This entry determines, by calculations with PBE in CP2K, the strain along [100] under uniaxial stress that brings the volume per atom of Pt2SiGe (Pmc2_1) to 16.259 Å³ within 0.005 Å³. Calculations are available at the following settings only: -0.75, 0, +0.75 and +1.5 %.

A first run at 0 % gives 16.190 Å³.
The search has so far produced a value that is too low. Because stretching a crystal usually gives it more volume, it proceeds to +1.5 %, where the result is 16.258 Å³.
This falls within the tolerance of the target, so the search ends.